Of 10 crystals that contain magnesium, the aim was to identify one with a minimum direct gap of 3.037 eV, to within 0.200 eV. The minimum direct gap was obtained with HSE03 in VASP, candidate by candidate. Relaxation of the crystal structures had been carried out beforehand with r2SCAN. The search made use of the mean atomic mass, known for every candidate, as listed in the following table.

| candidate | structure | mean atomic mass (u) |
|---|---|---|
| Sr2MgSi2O7 | P-42_1m | 30.6 |
| Mg4Cd3O7 | Imm2 | 39.0 |
| Mg2Zn3O5 | Imm2 | 32.5 |
| Mg2SiSnO6 | Cm | 29.1 |
| MgH4Cl2O2 | C2/m | 14.6 |
| Mg4CdSe2S3 | R3m | 46.4 |
| Mg5Te3Se2 | C2/m | 66.2 |
| MgGeN2 | P3m1 | 31.2 |
| Mg2TiSiO6 | Cm | 22.1 |
| Mg4As2Se | P-6m2 | 46.6 |

Earlier results for crystals that contain magnesium showed that those with a higher mean atomic mass mostly had a smaller minimum direct gap, and this guided the choice of candidates. The calculation for Mg4Cd3O7, the first candidate, gave 2.434 eV. Since the result was too low, the next candidate was chosen with a lower mean atomic mass. This was Mg2Zn3O5 (32.5 u), which gave 2.890 eV. The search therefore ended with this crystal, which came within the tolerance of the target.